**A search among carbon-doped crystals that contain nitrogen for a chosen substitution energy**

I sought, among 12 carbon-doped crystals that contain nitrogen, a crystal with a substitution energy of 1.7 eV within 0.1 eV. The substitution energy was computed with PBE in VASP, one candidate at a time.

The following table summarises the change in volume per atom of each candidate, taken from calculations carried out earlier.

```
candidate  crystal structure                     defect  change in volume (%)
GaAl3N4                   Pm  C-doped, cell of 32 atoms                  1.06
Zn3BN3                P4/mmm  C-doped, cell of 28 atoms                  0.39
Sc2InN3                P-3m1  C-doped, cell of 24 atoms                  0.95
AlBN2                    R3m  C-doped, cell of 32 atoms                  0.72
Mg2SiSnN4                I-4  C-doped, cell of 32 atoms                  1.12
InAlN2                    Cm  C-doped, cell of 32 atoms                  0.78
HfTiN                   Cmmm  C-doped, cell of 24 atoms                  0.73
Hf3Si3N8                  R3  C-doped, cell of 28 atoms                  1.23
HfWN2                  P-6m2  C-doped, cell of 36 atoms                  0.11
Mg2SiGeN4                 Pc  C-doped, cell of 32 atoms                  1.18
TaNbN2                 P-6m2  C-doped, cell of 36 atoms                  0.17
ZrMoN2                 P-6m2  C-doped, cell of 36 atoms                  0.15
```

My choice is guided by earlier results for carbon-doped crystals that contain nitrogen, in which those with a larger change in volume per atom mostly also show a higher substitution energy.

I began with C-doped Mg2SiGeN4, for which the substitution energy comes out as 3.8 eV. Too high. The next choice is therefore C-doped Zn3BN3, with a smaller change in volume per atom of 0.39 %. Its result is 1.8 eV. That matches the target of 1.7 eV, and the search among the crystals is complete.